### Finding the pressure that gives HfTi2NbN4 (Pmm2) a chosen lattice parameter c

At which pressure does the lattice parameter c of HfTi2NbN4 (Pmm2) reach 6.1824 Å, within 0.0030 Å? Calculations with MACE-MPA-0 in MACE 0.3.16 answer this. Calculations are available only at 0, 1.5, 3, 4.5 and 6 GPa.

At 6 GPa, the first run gives 6.1529 Å. So far the result is too low, and pressure usually shortens the lattice parameters. The search therefore continues with 3 GPa, giving 6.1775 Å.

The target is still further on, so 1.5 GPa comes next. It gives 6.1904 Å. The search ends without a match. Settings 1.5 GPa and 3 GPa are neighbours whose results enclose 6.1824 Å, yet both miss the tolerance. The best available is 3 GPa (6.1775 Å), and interpolating between the two gives about 2.4 GPa.